The question is which of 11 films with (100) faces that contain silicon reaches a work function of 4.84 eV, within 0.05 eV. Candidates are calculated one after another using r2SCAN in the unnamed plane-wave code. The candidates, with mean nearest-neighbour distance as known from earlier calculations:

<table>
<tr><th>candidate</th><th>crystal structure</th><th>film</th><th>mean nearest-neighbour distance (Å)</th></tr>
<tr><td>SiC(100)</td><td>C2/m</td><td>5.0 Å</td><td>1.69</td></tr>
<tr><td>ThRh2Si2(100)</td><td>I4/mmm</td><td>8.1 Å</td><td>2.49</td></tr>
<tr><td>TiNi4Si2Ge(100)</td><td>–</td><td>9 Å, Ti at the surface</td><td>2.33</td></tr>
<tr><td>MgGa2SiN4(100)</td><td>I-42m</td><td>4.5 Å</td><td>1.81</td></tr>
<tr><td>VW3Si6Ge2(100)</td><td>C2/m</td><td>11.8 Å</td><td>2.54</td></tr>
<tr><td>CoAuSi2(100)</td><td>Pmn2_1</td><td>7.0 Å</td><td>2.27</td></tr>
<tr><td>Hf2Ti2Si6GeSn(100)</td><td>–</td><td>9 Å, Sn at the surface</td><td>2.56</td></tr>
<tr><td>Si2GeSnC2(100)</td><td>I-4m2</td><td>5.2 Å</td><td>2.01</td></tr>
<tr><td>Sc2AlSi2(100)</td><td>P4/mbm</td><td>13.1 Å</td><td>2.55</td></tr>
<tr><td>CoNiSi2(100)</td><td>P2_1</td><td>13.2 Å</td><td>2.26</td></tr>
<tr><td>TiVCo2Si2(100)</td><td>Pmn2_1</td><td>5.4 Å</td><td>2.30</td></tr>
</table>

In films with (100) faces that contain silicon, mean nearest-neighbour distance is a useful guide, since earlier results mostly pair a larger mean nearest-neighbour distance with a smaller work function.

First candidate: Hf2Ti2Si6GeSn(100), with a work function of 4.10 eV. To raise the result, the next crystal has a smaller mean nearest-neighbour distance: CoNiSi2(100), at 2.26 Å. Its calculation gives 5.00 eV. A linear estimate from the last two results points to a mean nearest-neighbour distance near 2.31 Å. The closest remaining candidate is TiVCo2Si2(100), at 2.30 Å, which gives 4.75 eV. That is below the target, so the next candidate should have a smaller mean nearest-neighbour distance: CoAuSi2(100), whose mean nearest-neighbour distance is 2.27 Å. It gives 4.81 eV. The search ends here, with this crystal as the answer.